Using PBEsol in the unnamed plane-wave code, I searched 11 lead-doped crystals for a substitution energy of 3.4 eV, within 0.3 eV, one calculation at a time. Earlier calculations already give the distance to the site's neighbours of each candidate, and I have collected them in the table below.

```json
[
  {"candidate": "Si2GeSn", "crystal structure": "P-6m2", "defect": "Pb-doped, cell of 32 atoms", "mean distance to neighbours (Å)": 2.63},
  {"candidate": "SiO2", "crystal structure": "P3_221", "defect": "Pb-doped, cell of 27 atoms", "mean distance to neighbours (Å)": 2.03},
  {"candidate": "Cd2Sn2Sb3P", "crystal structure": "C2", "defect": "Pb-doped, cell of 32 atoms", "mean distance to neighbours (Å)": 2.83},
  {"candidate": "Al4Ga2Sb5As", "crystal structure": "P3m1", "defect": "Pb-doped, cell of 48 atoms", "mean distance to neighbours (Å)": 2.90},
  {"candidate": "AlIn3P4", "crystal structure": "P-42m", "defect": "Pb-doped, −2.4% biaxial strain in the (001) plane, cell of 32 atoms", "mean distance to neighbours (Å)": 2.67},
  {"candidate": "Ca3Ga8", "crystal structure": "Immm", "defect": "Pb-doped, cell of 33 atoms", "mean distance to neighbours (Å)": 2.65},
  {"candidate": "GaCuTe2", "crystal structure": "R3m", "defect": "Pb-doped, cell of 28 atoms", "mean distance to neighbours (Å)": 3.04},
  {"candidate": "MnAlFe2", "crystal structure": "Immm", "defect": "Pb-doped, +0.75% biaxial strain in the (100) plane, cell of 32 atoms", "mean distance to neighbours (Å)": 2.54},
  {"candidate": "YSc2InN4", "crystal structure": "I4/mmm", "defect": "Pb-doped, cell of 32 atoms", "mean distance to neighbours (Å)": 2.48},
  {"candidate": "Zr2HfTiN4", "crystal structure": "P2/m", "defect": "Pb-doped, cell of 32 atoms", "mean distance to neighbours (Å)": 2.41},
  {"candidate": "MgPt5P", "crystal structure": "P4/mmm", "defect": "Pb-doped, cell of 28 atoms", "mean distance to neighbours (Å)": 2.86}
]
```

In earlier results for lead-doped crystals, a larger distance to the site's neighbours is mostly paired with a lower substitution energy. I used that pattern to decide which candidate to try.

I started with Pb-doped GaCuTe2, which gives 1.1 eV.

The value is too low, so the next candidate has a smaller distance to the site's neighbours: Pb-doped Cd2Sn2Sb3P, at 2.83 Å, giving 0.5 eV.

The result for Pb-doped Cd2Sn2Sb3P moved away from the target, against the rule of thumb, so the distance to the site's neighbours is not all that counts. I carried on with the search. Since the value is too low, I chose Pb-doped MnAlFe2, with a distance to the site's neighbours of 2.54 Å, which is smaller. The result is 3.2 eV.

Pb-doped MnAlFe2 meets the target with 3.2 eV, after three runs.